For Fe2Ni3Pt3 (P-4m2), the biaxial strain in the (001) plane is adjusted until the calculated mean nearest-neighbour distance lies within 0.01 Å of 2.58 Å. All runs use PET-OMat-S in UPET. Calculations are available only at the following settings: -3, -2, -1 and 0 %.

The search begins at 0 %, where the value obtained is 2.60 Å.

Present result: too high. Relevant relation: stretching a crystal usually moves its atoms apart. Next setting: -1 %. Result at -1 %: 2.58 Å. The result lies within the tolerance, so the search ends here.